We want to find, among 14 crystals that contain phosphorus, one with a band gap of 1.209 eV, give or take 0.070 eV. I calculate the band gap with HSE06+D3(BJ) in VASP 6.6.1 for one candidate after the other. These values were computed on structures that had already been relaxed with PBEsol. Below, each candidate is listed with its mean atomic mass, which was known beforehand.

| candidate | structure | mean atomic mass (u) |
|---|---|---|
| Al2GaIn3As3P3 | Cm | 65.5 |
| Ca12As3PN4 | Pm | 39.6 |
| Ca12AsP3N4 | Pm | 35.2 |
| GaInSbP | P3m1 | 84.3 |
| In5BP2N4 | P3m1 | 58.6 |
| Ga2AsP | P3m1 | 61.3 |
| Al4GaAs2P3 | Cm | 42.0 |
| Na3PSe2S2 | P2_1 | 40.3 |
| Al3AsP2 | P3m1 | 36.3 |
| InCuSn2P4 | I-4 | 67.5 |
| K5AuP2 | P6_3/mmc | 56.8 |
| Al3Tl3Sb2AsP3 | P31m | 92.1 |
| Ca6AsPN2 | Pmn2_1 | 37.4 |
| Si2Bi3PO14 | P1 | 46.9 |

In earlier results for crystals that contain phosphorus, the ones with a higher mean atomic mass were mostly the ones whose band gap was smaller, and that guided the order of the search.

I started with Ca12As3PN4, which gave 1.802 eV. The value is too high, so the next choice was K5AuP2, whose mean atomic mass is higher at 56.8 u. It came out at 1.244 eV. That matches the target of 1.209 eV within the tolerance, so this is the crystal I was looking for. It took two runs to find it.